Among 17 films that contain niobium, one with a work function of 3.52 eV, within 0.05 eV, was sought. Candidates were calculated one after another with PBE, using Quantum ESPRESSO 7.5.

Values of mean nearest-neighbour distance from earlier calculations were available for all candidates and are given below.

<table>
<tr><th>candidate</th><th>crystal structure</th><th>film</th><th>mean nearest-neighbour distance (Å)</th></tr>
<tr><td>NbPdSi(001)</td><td>Pnma</td><td>3.7 Å</td><td>2.4760</td></tr>
<tr><td>TiNbCN(110)</td><td>P4/mmm</td><td>4.4 Å</td><td>2.0909</td></tr>
<tr><td>TaNb3(110)</td><td>Fm-3m</td><td>4.7 Å</td><td>2.7053</td></tr>
<tr><td>NbW2Mo3(010)</td><td>Amm2</td><td>4.5 Å</td><td>2.6099</td></tr>
<tr><td>HfNbC2(11-20)</td><td>P-6m2</td><td>8.0 Å</td><td>2.1771</td></tr>
<tr><td>TiNbP2(100)</td><td>Imm2</td><td>5.0 Å</td><td>2.4114</td></tr>
<tr><td>TiNbN2(11-20)</td><td>P3m1</td><td>9.6 Å</td><td>1.9560</td></tr>
<tr><td>Nb3B2(100)</td><td>P4/mbm</td><td>6.2 Å</td><td>2.1346</td></tr>
<tr><td>TaNbMo2(010)</td><td>–</td><td>9 Å, Nb at the surface</td><td>2.7320</td></tr>
<tr><td>NbVCN(11-20)</td><td>P3m1</td><td>8.7 Å</td><td>2.0341</td></tr>
<tr><td>NbC(0001)</td><td>P6_3/mmc</td><td>4.4 Å</td><td>2.1488</td></tr>
<tr><td>Nb3CN2(010)</td><td>Immm</td><td>4.4 Å</td><td>2.1541</td></tr>
<tr><td>Nb2CN(100)</td><td>Imm2</td><td>7.5 Å</td><td>2.1402</td></tr>
<tr><td>Zr2TiNbN4(010)</td><td>C2/m</td><td>4.7 Å</td><td>2.1389</td></tr>
<tr><td>Ta2NbC3(010)</td><td>Immm</td><td>6.7 Å</td><td>2.1638</td></tr>
<tr><td>NbW(010)</td><td>Cmme</td><td>9.1 Å</td><td>2.7440</td></tr>
<tr><td>NbMnN(110)</td><td>I4_1md</td><td>7.4 Å</td><td>1.9507</td></tr>
</table>

Earlier results for films that contain niobium showed that those with a larger mean nearest-neighbour distance mostly had a larger work function, and this guided the choice of candidates. The first candidate was NbW(010), whose work function came out as 4.59 eV. A candidate with a smaller mean nearest-neighbour distance was needed because the result was too high. NbC(0001), with 2.1488 Å, gave 3.51 eV. As this crystal met the target of 3.52 eV, it was taken as the result of the search.